### Adjusting the biaxial strain in the (001) plane to bring SiGe (Pmma) to a target mean nearest-neighbour distance

Search for the biaxial strain in the (001) plane that brings the mean nearest-neighbour distance of SiGe (Pmma) to 2.3694 Å, within 0.0006 Å, using Tersoff calculations in LAMMPS. We are restricted to -1.5, -1, -0.5 and 0 %. Any other setting cannot be run.

At -0.5 % the result is 2.3781 Å. As the value is too high and stretching a crystal usually moves its atoms apart, the search moves to -1 %. This gives 2.3738 Å. The last two runs, joined by a straight line, meet the target at roughly -1.51 %. Using -1.5 %, the nearest available, gives 2.3695 Å. That meets the target of 2.3694 Å within tolerance. No further runs needed.

Each of the runs above appears in the following table, in chronological order.

\begin{tabular}{lr}
\hline
strain (\%) & mean nearest-neighbour distance (Å) \\
\hline
-0.5 & 2.3781 \\
-1 & 2.3738 \\
-1.5 & 2.3695 \\
\hline
\end{tabular}